### In-plane stress of AlAgS2 (P3m1) as a function of biaxial strain in the (10-10) plane

Runs with PBEsol in VASP are used to find the biaxial strain in the (10-10) plane at which AlAgS2 (P3m1) reaches an in-plane stress of −1.69 GPa. A deviation of up to 0.20 GPa is accepted. The settings available for runs are -1, -0.5, +0.5 and +1 %, and no others.

A run at +1 % comes first. It gives 1.75 GPa.

The current value is too high. The next setting follows from physics, because more stretching needs more tensile stress. We choose −0.5 %. It yields −0.90 GPa.

A straight line through the last two runs reaches the target at about −0.95 %. The nearest available setting is −1 %. It gives −1.81 GPa.

This result meets the target. The search stops after three runs.